Adjusting the thickness of a hydrogen-capped film with (111) faces to reach a wanted electron affinity in Ge (diamond)

Our target is an electron affinity of 4.078 eV for Ge (diamond), with a tolerance of 0.007 eV. The quantity to vary is the thickness of a hydrogen-capped film with (111) faces. Calculations are done with PBE in Quantum ESPRESSO. Only the settings 6.7, 10, 13.3 and 16.6 Å are available for the calculations.

Start with a run at 13.3 Å. This gives 4.186 eV.

We are above the target. To find the direction, we make a second run at 16.6 Å. It yields 4.216 eV.

We moved away from the target. The next setting, 10 Å, lies on the other side. There we get 4.171 eV.

We are closer, but still short of the target. We push on to 6.7 Å and get 4.078 eV.

The result agrees with the target 4.078 eV within the tolerance. We stop after four runs.